Among 12 crystals that contain sodium, I look for one with an elastic constant C44 of 69.4 GPa, allowing 2.0 GPa either way. Each candidate is calculated separately with SevenNet-0 in SevenNet. Earlier calculations give the formation energy of each candidate, listed in the table below.

```
candidate	structure	formation energy (eV/atom)
KNaSb2O6	R3	-1.67
NaH6SO6F	R3	-1.16
Na2CdFeAs2	P-4m2	-0.17
Na2TaNbO6	R3	-2.57
Na2Li2I2O	I4/mmm	-1.41
NaCu3O2	R-3m	-0.68
Na4TaO4	I4/m	-1.82
NaBiTeSe	R3m	-0.66
Na3I2Cl	P-3m1	-1.53
BaNaTa2O6	P4/mmm	-2.80
NaLaTi2O6	Fm-3m	-3.04
BaNa3LuSe4	P-43m	-1.24
```

For crystals that contain sodium, earlier results suggest that the elastic constant C44 is mostly lower where the formation energy is higher. I let this guide the search.

I start with NaH6SO6F, whose elastic constant C44 comes out as 15.2 GPa. That is too low, so I turn to a crystal with a lower formation energy: NaLaTi2O6, whose formation energy is -3.04 eV/atom. It gives 85.0 GPa. Fitting a straight line through the two latest results, I estimate a formation energy of about -2.62 eV/atom. No remaining crystal is closer than Na2TaNbO6, with -2.57 eV/atom, which gives 40.5 GPa. A linear estimate based on the last two results points to a formation energy of about -2.88 eV/atom. With -2.80 eV/atom, BaNaTa2O6 is the closest candidate left. It gives 68.8 GPa. This candidate is the one I wanted, found after four runs.